Here's a search for the strain along [001] under uniaxial stress at which SiC (zinc blende) has a transverse strain of -0.56 % (tolerance 0.06 %). All runs are WC, done in GPAW. We can only run at -2.4, -1.2, +1.2 and +2.4 %, which means the closest match among those is the best we can report.

The first run, at +1.2 %, gives -0.30 %.

As the value is too high and a crystal that is stretched in one direction usually shrinks across it, the search shifts to +2.4 %. That run gave -0.59 %.

That's within the tolerance, so the search is done.